For Ni3Ru7 (Amm2), we look for the biaxial strain in the (100) plane that gives a volume per atom of 12.55 Å³ within 0.03 Å³. The volume per atom is calculated with r2SCAN, using VASP 6.6.1. Runs can be done at -1.6, -0.8, 0, +0.8 and +1.6 %, and at no other setting.

Starting at 0 %, the calculation gives 12.70 Å³. The next run uses -0.8 % and gives 12.56 Å³. This choice follows from two facts: the value so far is too high, and stretching a crystal usually gives it more volume. No further runs are needed, because this value is within the tolerance. In total, the search took two runs.